# Candidates from crystals that contain scandium for a required density of states near the Fermi level

Candidates: 8 crystals that contain scandium. Wanted: a density of states near the Fermi level of 0.68 states/eV per atom, allowing 0.03 states/eV per atom. Each is calculated in turn with PBE in CP2K. Geometries: taken from a prior relaxation with LDA.

Known mean atomic mass for all candidates:

```
candidate,structure,mean atomic mass (u)
Mg3Sc3Tl2,Amm2,77.1
ScTa2Fe,P4/mmm,115.7
YSc4N5,R-3m,33.9
Sc2VN3,P-3m1,30.5
La2ScFeO6,P4/mmm,47.5
La3Sc,P6_3/mmc,115.4
Sc2ZrAs2Se2,Pmmm,69.8
La2ScFeSe6,P4/mmm,85.2
```

Within crystals that contain scandium, earlier results suggest that a higher mean atomic mass mostly means a higher density of states near the Fermi level. Candidates picked with that in mind. For La2ScFeSe6, taken first, the calculated density of states near the Fermi level is 0.98 states/eV per atom. Since the last result is too high, tried Sc2ZrAs2Se2 (a lower mean atomic mass, 69.8 u) and got 0.38 states/eV per atom. Linear estimate from the last two results: target near a mean atomic mass of 77.5 u. Closest remaining candidate is Mg3Sc3Tl2 (77.1 u). Result: 0.75 states/eV per atom. Stopping the search here. Judging by the results and the rule behind the search, the wanted mean atomic mass should lie between 69.8 u and 77.1 u, and there is no untried candidate in that range. Closest so far is Mg3Sc3Tl2 at 0.75 states/eV per atom, against a target of 0.68 states/eV per atom.